We search 10 crystals that contain arsenic for a mean nearest-neighbour distance of 2.50 Å within 0.02 Å. The mean nearest-neighbour distance of each candidate is calculated separately with MS-PBEl in VASP 6.6.1. The candidates and their known mean atomic masses are listed below.

```
candidate  structure  mean atomic mass (u)
CdSnAs2        I-42d                 95.24
GaB2As3         Imm2                 52.68
CaGaAsO       P6_3mc                 50.18
BAs        NiAs type                 42.87
BAs         wurtzite                 42.87
Al7InAs8       P-3m1                 56.44
Cu3As          Pm-3n                 66.39
Ru3As          Pm-3n                 94.53
Fe3As          Pm-3n                 60.61
In4Sb3As        Amm2                112.44
```

Among crystals that contain arsenic, a higher mean atomic mass mostly goes with a larger mean nearest-neighbour distance. This is known from earlier results. We use it to choose the next candidate. Starting with CaGaAsO, the result is 2.14 Å. The value lies below the target. The next choice is Ru3As, with a higher mean atomic mass of 94.53 u. It gives 2.49 Å. This value is within the tolerance. The search ends with this crystal, after two runs.